Among 13 crystals of space group Pm that contain nitrogen, we look for a band gap of 0.997 eV within 0.090 eV. Candidates are run one after another, with PBE in ABINIT 10.8.3. The table lists the known mean atomic mass of every candidate.

```
candidate     mean atomic mass (u)
Al3BP2N2                      22.7
SiGe3Sn2N8                    42.5
Al2GaInN4                     36.8
Zr3Si2GeN8                    36.8
Al2GaBP2N2                    28.1
AlGa3In2N6                    45.8
Ga2In2AsN3                    60.8
Ga3AlN4                       36.5
Al2GaBN4                      23.8
Al2Ga3In3N8                   45.0
Y3Sc4GaN8                     39.3
Zr2Si2GeSnN8                  38.7
GaSbAsN                       70.1
```

For crystals of space group Pm that contain nitrogen, those with a higher mean atomic mass mostly have a smaller band gap. We use this to choose the next candidate.

We start with SiGe3Sn2N8, which gives 1.261 eV.

Above target. AlGa3In2N6 has a higher mean atomic mass, 45.8 u, and gives 0.618 eV.

From the last two results, a straight line gives about 43.9 u for the mean atomic mass. We take Al2Ga3In3N8 (45.0 u) and get 0.997 eV.

That is the crystal we were after. The search ends.